### Screening crystals of space group P6_3/mmc by minimum direct gap

Our target is a minimum direct gap of 2.31 eV, with a tolerance of 0.08 eV, somewhere among 10 crystals of space group P6_3/mmc. We calculate the candidates one by one with SCAN in VASP. Before these calculations, the structures had been relaxed with PBEsol. The following table gives the known mean atomic mass of each candidate.

| candidate | mean atomic mass (u) |
|---|---|
| GaInO3 | 47 |
| KLaO2 | 53 |
| NaLiS2 | 24 |
| SrIn2P2 | 76 |
| GaAgO2 | 52 |
| ScInO3 | 42 |
| KGaO2 | 35 |
| BaAgAs | 107 |
| Li3Bi | 57 |
| AlCuO2 | 31 |

Earlier results for crystals of space group P6_3/mmc show that those with a higher mean atomic mass mostly have a smaller minimum direct gap. This guides which candidate to try next. For the first candidate, SrIn2P2, the calculation gives 0.73 eV. That is too low, so the next candidate has a lower mean atomic mass: AlCuO2, with 31 u. It gives 2.83 eV. From a straight line through the last two points, the target should lie near a mean atomic mass of 42 u. Among the remaining candidates, ScInO3 (42 u) is closest, and it yields 2.87 eV. Here the rule of thumb fails: the result for ScInO3 lies further from the target. The mean atomic mass is only part of the picture, and the search continues. Since the value is too high, we pick Li3Bi, whose mean atomic mass is higher at 57 u. The calculation gives 1.21 eV. A straight line through the last two results puts the target at a mean atomic mass of about 47 u. Of the candidates left, GaInO3 comes nearest (47 u), and it gives 2.31 eV. Its result is within the tolerance, so the search stops here with this crystal as the answer.